### Determination of the biaxial strain in the (110) plane at which TiSiC2 (P-4m2) attains a given in-plane stress

The question to be answered is at which biaxial strain in the (110) plane the in-plane stress of TiSiC2 (P-4m2) reaches -1.9 GPa, within 0.3 GPa. It is answered by calculations with PBEsol in VASP. Only a limited set of settings is available for the calculations, namely -2, -1, +1 and +2 %.

A starting value of -3.9 GPa is obtained at -2 %. The next setting is fixed by the observation that more stretching needs more tensile stress. As the present value is too low, the run is made at +1 %. It gives 1.6 GPa. The linear estimate from the last two runs is about -0.9 %. Since -1 % is the nearest available setting, it is chosen, and it gives -1.9 GPa. This is within the tolerance, and the search is ended.